### Search over pressure for a chosen volume per atom of Ge2CO6 (C222)

We want the pressure at which Ge2CO6 (C222) has a volume per atom of 13.13 Å³, to within 0.04 Å³. To find it we run AM05 in VASP 6.6.1 at several settings. Only 0, 2.5, 5 and 7.5 GPa are available as settings for a run.

The first run, at 0 GPa, gives 13.45 Å³. Our last value was too high, and since pressure lowers the volume per atom, we know where to look next. The run at 5 GPa gives 12.87 Å³. A straight line through the last two runs reaches the target at about 2.8 GPa. The nearest setting we can use is 2.5 GPa, and it gives 13.15 Å³. That is within the tolerance, so the search ends here.